Candidates: 16 crystals that contain molybdenum. Target volume per atom 11.7 Å³ ± 0.6 Å³. One calculation per candidate, r2SCAN, VASP. Table of candidates with mean atomic mass, known in advance:

| candidate | structure | mean atomic mass (u) |
|---|---|---|
| MoP | WC type | 63.46 |
| MoS | zinc blende | 64.00 |
| MoSb | CsCl type | 108.86 |
| MoTe2 | P-3m1 | 117.05 |
| PdMo | WC type | 101.19 |
| MoTe2 | P-1 | 117.05 |
| MoS2 | P6_3/mmc | 53.36 |
| Mo3Sb | Pmm2 | 102.40 |
| MoS | rock salt | 64.00 |
| MoS2 | P-3m1 | 53.36 |
| Mo3C2 | P-3m1 | 62.37 |
| MoSn | WC type | 107.33 |
| MoS | CsCl type | 64.00 |
| MoSi2 | I4/mmm | 50.71 |
| LiMo | CsCl type | 51.45 |
| NaLaMnMoO6 | F-43m | 40.88 |

Among crystals that contain molybdenum, those with a higher mean atomic mass have mostly had a larger volume per atom in earlier results, so the search uses mean atomic mass as a guide.

Run 1, MoS2 (P-3m1): volume per atom 18.7 Å³. Above target. The next candidate, MoSi2, has a lower mean atomic mass of 50.71 u and returns 13.4 Å³. Above target, so lower mean atomic mass next: NaLaMnMoO6, mean atomic mass 40.88 u, gives 11.4 Å³. This is the crystal sought. Search closed.